Aim: among 10 crystals that contain boron, find one with an estimated Vickers hardness of 20.06 GPa, within 0.70 GPa. Candidates are calculated one by one with PET-OMAD-S+D3(BJ) in UPET.

From earlier calculations, the candidates have the following values of bulk modulus.

```
candidate,structure,bulk modulus (GPa)
GaB2Sb2As,Imm2,93
Al2BSb2As,I-4m2,72
Al2B2AsP3,Amm2,111
Al3GaB2N6,Cm,239
Al4B4SbAsP6,Imm2,106
Al2In4B2Sb3As5,Pm,66
Al2In4B2Sb3As5,C2,67
AlB3P4,P-4m2,138
B5SbAs2P2,I-4m2,142
B4AsN3,P-43m,272
```

For crystals that contain boron, earlier results link a higher bulk modulus with a higher estimated Vickers hardness in most cases. That trend steers the choice of candidate.

Starting with Al2In4B2Sb3As5 (C2), the result is 4.53 GPa.

Too low. The next candidate should have a higher bulk modulus, so B5SbAs2P2 (142 GPa) is tried. It gives 16.08 GPa.

Since the value is too low, Al3GaB2N6 is chosen for its higher bulk modulus of 239 GPa. Its result is 21.30 GPa.

The search stops here without a result. The target was 20.06 GPa. Going by the rule and the values gathered, the bulk modulus should lie between 142 GPa and 239 GPa, yet no candidate still to be tried falls within those bounds. Al3GaB2N6 came closest, at 21.30 GPa.